## Selecting a crystal from crystals that contain selenium by its transverse speed of sound

To find which of 13 crystals that contain selenium reaches a transverse speed of sound of 4.064 km/s within 0.080 km/s, the candidates are calculated in turn with PET-OMAD-S in UPET. The search is guided by the mean atomic mass, which is known for each candidate and listed here.

| candidate | structure | mean atomic mass (u) |
|---|---|---|
| ZnCd2Te2Se | P3m1 | 104.1 |
| Ca4SeO3 | Pm-3m | 35.9 |
| AlCd2AgSe4 | I-42m | 84.4 |
| MgZnSe2 | P4/mmm | 61.9 |
| BeCd2Se3 | I-4m2 | 78.5 |
| CdAg2SiSe4 | I-42m | 84.0 |
| ZnBeTeSe | Ima2 | 70.2 |
| Hg4TeSe3 | P-43m | 145.9 |
| ZnCd3Se4 | P-43m | 89.8 |
| Mg4Se3S | Pm-3m | 45.8 |
| Te5Se | P1 | 119.5 |
| Ni3Se2 | R32 | 66.8 |
| Zn3CdSeS3 | P3m1 | 60.5 |

The choice of candidates is guided by earlier results for crystals that contain selenium: there, a higher mean atomic mass mostly comes with a lower transverse speed of sound.

For the first candidate, ZnCd3Se4, the calculation gives 1.800 km/s.

The result is below the target. The search therefore moves to a crystal with a lower mean atomic mass, Ca4SeO3 (35.9 u), which gives 4.078 km/s.

This value matches 4.064 km/s within the tolerance, so this crystal is the one that was looked for.